We want the share of In replaced by Al at which the lattice parameter a of GaIn3AsP3 (Cm) comes to 13.80 Å, give or take 0.04 Å. Calculations with SevenNet-0 in SevenNet should tell us. The choice is restricted to the settings we can actually run, which are 0, 33.3, 66.7 and 100 %.

Starting point: 33.3 %, which gives 13.53 Å. Too low so far. One run is not enough to know which way to go, so a second one at 0 % follows, giving 13.79 Å. The search ends here, since this is within the tolerance. Total: two runs.